Calculations with LDA (VWN) in FLEUR MaX-R8.1 are used to find a pressure for YScGaN3 (Imm2). At that setting, the minimum direct gap should equal 1.513 eV within 0.005 eV. Before these calculations, all structures were relaxed with r2SCAN. Calculations are available only at the following settings: 0, 2.5, 5, 7.5 and 10 GPa.

We begin at 2.5 GPa. The result is 1.498 eV. The value is too low, but one run gives no direction. A further run at 7.5 GPa is needed. It yields 1.436 eV. The direction was wrong. We reverse and try 0 GPa, which yields 1.511 eV. This lies within the tolerance of the target, so the search ends.

The following table summarises the runs. The order is that in which they were carried out.

| pressure (GPa) | minimum direct gap (eV) |
|---|---|
| 2.5 | 1.498 |
| 7.5 | 1.436 |
| 0 | 1.511 |